Here is a search problem. For SnSiO4 (Cmmm), at which biaxial strain in the (001) plane does the mean nearest-neighbour distance come to 1.845 Å within 0.001 Å? The runs use PBE in the unnamed code. The available settings are limited to -3, -2, -1 and 0 %.

Run one is at 0 % and yields 1.853 Å. With the result too high, we use a piece of physics: stretching a crystal usually moves its atoms apart. That puts the next setting at -1 %, and the calculation gives 1.845 Å. This is within the tolerance, so the search ends here.